The ionisation energy of PbBr2 (R-3m) was to be brought to 6.941 eV, within 0.010 eV, by choice of the number of layers. The runs used rVV10 in Quantum ESPRESSO. No runs were possible between or beyond the listed settings, which were 1, 2, 3 and 5 layers.

A first run at 1 layer gave 7.109 eV. With the first run already at the end of the available settings and its result too high, only one side was left to search. The run at 2 layers followed and gave 6.999 eV. Still short of the target after a step in the right direction, the search continued to 3 layers. It gave 6.947 eV. The value lay within the tolerance, which ended the search.

The following table lists the runs in the order they were made.

| layers | ionisation energy (eV) |
|---|---|
| 1 | 7.109 |
| 2 | 6.999 |
| 3 | 6.947 |